We're looking among 8 crystals that contain chromium for one with a maximum zone-centre phonon frequency without LO shift of 1346 cm⁻¹, to within 10 cm⁻¹. We work through them one by one, using PBE in SIESTA.

For each candidate, the mean nearest-neighbour distance is already known from earlier calculations, as shown in the table.

```
candidate  structure  mean nearest-neighbour distance (Å)
ScCrMo2         P2/m                                2.677
LiCrRu2      Heusler                                2.524
CrBrCl        P4/nmm                                2.800
CrMoN2          Pmm2                                2.099
ZrCrMo2         P2/m                                2.686
NaCrS2          R-3m                                2.545
CrN          WC type                                2.021
CrH2        fluorite                                1.782
```

For crystals that contain chromium, a larger mean nearest-neighbour distance has mostly gone with a lower maximum zone-centre phonon frequency without LO shift in earlier results, so that's a useful guide here.

We begin with CrN and get a maximum zone-centre phonon frequency without LO shift of 577 cm⁻¹.

Since the result is below the target, we pick CrH2 with its smaller mean nearest-neighbour distance of 1.782 Å. That gives 1351 cm⁻¹.

That's within the tolerance of the target, so we have found our crystal.